To find the strain along [001] under uniaxial stress at which the density of V3Ga3N8 (Pm) comes to 4.477 g/cm³, give or take 0.004 g/cm³, I did a series of PBEsol runs in VASP. I have -1.5, 0, +1.5 and +3 % to choose from when setting up runs, and nothing in between.

At 0 % the result is 4.516 g/cm³. The result so far is too high. Since stretching a crystal usually lowers its density, I moved to +3 %, which gives 4.469 g/cm³. The runs at 0 % and +3 % bracket the target. At +1.5 %, which lies between them, the result is 4.489 g/cm³. The two neighbouring settings +1.5 % and +3 % enclose the target of 4.477 g/cm³, but both results miss it by more than the tolerance. The best I have is +3 %, which gives 4.469 g/cm³. By linear interpolation, the target would sit at about +2.4 %.